# Finding the shear strain between [001] and [110] that gives Ta (bcc) a set Fermi velocity

At which shear strain between [001] and [110] does the Fermi velocity of Ta (bcc) come to 5.908 ×10⁵ m/s? We accept results within 0.004 ×10⁵ m/s. The calculations use PBEsol in Elk 10.4.9. Before these calculations, the structures had been relaxed with a different method, r2SCAN. The runs are limited to 0, +1.12, +2.25 and +3.38 %.

We start at +3.38 %. The result is 5.823 ×10⁵ m/s. The search started at one end of the range, and the result was too low. That leaves only the settings on one side. I chose +1.12 % for the next run. The result was 5.897 ×10⁵ m/s.

The direction was right, but the step was too small. A run at 0 %, further along, gives 5.910 ×10⁵ m/s. That is close enough to the target of 5.908 ×10⁵ m/s. The search stops here. An interpolation between the runs puts the exact value of 5.908 ×10⁵ m/s at about +0.17 %.